Choice of a crystal with a prescribed maximum zone-centre phonon frequency without LO shift from crystals that contain silver

I searched 15 crystals that contain silver for a maximum zone-centre phonon frequency without LO shift of 433 cm⁻¹ within 20 cm⁻¹. The maximum zone-centre phonon frequency without LO shift of each candidate was computed individually with SevenNet-0 in SevenNet 0.13.0. The table below lists the mean nearest-neighbour distance of each candidate, taken from earlier calculations.

```
candidate    structure  mean nearest-neighbour distance (Å)
ZnAgSbO4           I-4                                1.993
GaInCuAgO4        P3m1                                2.015
Al4Ni3Ag        P4/mmm                                2.513
YAg2AuCl6        Fm-3m                                2.841
In2NiCu2Ag       P-6m2                                2.610
Ag2Au2SeO         Amm2                                2.260
AlCuAgPt         F-43m                                2.690
Th2Ag           I4/mcm                                3.124
NiAgPd4Sn2        Pmmm                                2.805
CaAgOF          P4/nmm                                2.416
In2Ag3Au3Sn       P3m1                                2.790
Ag5Au4          I4/mmm                                2.934
LuMnAg2O4         C2/m                                2.060
NiAgIr2           P4mm                                2.644
Ni2CuAg3Sn2      P-4m2                                2.753
```

Earlier results for crystals that contain silver show that those with a larger mean nearest-neighbour distance mostly have a lower maximum zone-centre phonon frequency without LO shift, and I used this to guide the choice. I began with NiAgPd4Sn2, which gave 167 cm⁻¹. The value was too low. CaAgOF has a smaller mean nearest-neighbour distance (2.416 Å) and gave 429 cm⁻¹. This crystal is the one that was sought, and the search ended after two runs.